Which of 15 crystals that contain selenium has an electronic permittivity of 6.1, within 0.1? The electronic permittivity is calculated for one candidate at a time with r2SCAN+D4 in the unnamed code.

The minimum direct gap of each candidate is known from earlier calculations. The table lists it.

| candidate | minimum direct gap (eV) |
|---|---|
| MgSe (P6_3mc) | 3.38 |
| LiAlSe2 (I-42d) | 3.51 |
| Mg3Zn2CdSe3S3 (P31m) | 2.41 |
| MgAlGaSe4 (I-4) | 2.97 |
| Zn4SeS3 (P-43m) | 2.45 |
| LiInSe2 (I-42d) | 2.15 |
| Cd4SeS3 (P-43m) | 1.41 |
| AlSe (Pnnm) | 1.94 |
| MgSe (zinc blende) | 3.38 |
| InSe (Pnnm) | 1.64 |
| MgSe (R3m) | 3.38 |
| Zn4SeS3 (P3m1) | 2.18 |
| SiSe2 (C222_1) | 2.31 |
| GaSe (Pnnm) | 2.08 |
| LiGaSe2 (I-42d) | 2.75 |

Earlier results on crystals that contain selenium give a trend. Where the minimum direct gap is larger, the electronic permittivity is mostly lower. The choice of candidate follows it. The search starts with Mg3Zn2CdSe3S3. The result is 4.9. The value is too low. So the next pick is AlSe, whose minimum direct gap is smaller, at 1.94 eV. It gives 6.1. This crystal meets the target of 6.1. The search stops here.